This entry seeks a crystal with a formation energy of -0.3021 eV/atom, within 0.0200 eV/atom, among 8 crystals of space group I4mm that contain copper. Each candidate is calculated in turn with PBE, using CP2K 2026.2. The following table gives, for each candidate, the mean nearest-neighbour distance as found in earlier calculations.

```
candidate  mean nearest-neighbour distance (Å)
NiCuRu                                  2.5532
YCu2SiGe                                2.5329
Al3CoCu                                 2.5187
AlCuAg                                  2.6231
AlNiCu                                  2.4830
Al3CuPt                                 2.6574
CuAgAu                                  2.7156
CaZrCuO4                                2.0563
```

Earlier results for crystals of space group I4mm that contain copper show that those with a larger mean nearest-neighbour distance mostly have a higher formation energy. This guides the choice of candidate.

For NiCuRu, the first candidate, the formation energy comes out at 0.1670 eV/atom. The value lies above the target, so AlNiCu, whose mean nearest-neighbour distance of 2.4830 Å is smaller, is calculated next, giving -0.3337 eV/atom. A linear estimate from the last two results places the target near a mean nearest-neighbour distance of 2.4874 Å. The closest remaining candidate is Al3CoCu, at 2.5187 Å, which yields -0.2741 eV/atom. The search ended without a match. On the results so far and the rule that guided the search, the wanted crystal should have a mean nearest-neighbour distance between 2.4830 Å and 2.5187 Å, but none of the untried candidates falls within that range. The closest result was that of Al3CoCu, at -0.2741 eV/atom.